# Finding the biaxial strain in the (001) plane at which WSi2 (I4/mmm) reaches a set volume per atom

For WSi2 (I4/mmm), find the biaxial strain in the (001) plane at which the volume per atom comes to 13.259 Å³ within 0.050 Å³. Each run is a calculation with PBE in Quantum ESPRESSO. At settings other than -2, -1, 0, +1 and +2 %, no runs are possible.

To begin, 0 % is tried, giving 13.665 Å³. The value so far is too high. Since stretching a crystal usually gives it more volume, the next setting is -1 %, which gives 13.441 Å³. The straight line through the last two points meets the target near -1.8 %. Next, then, is -2 %, with 13.225 Å³. This is within the tolerance, so the search ends here.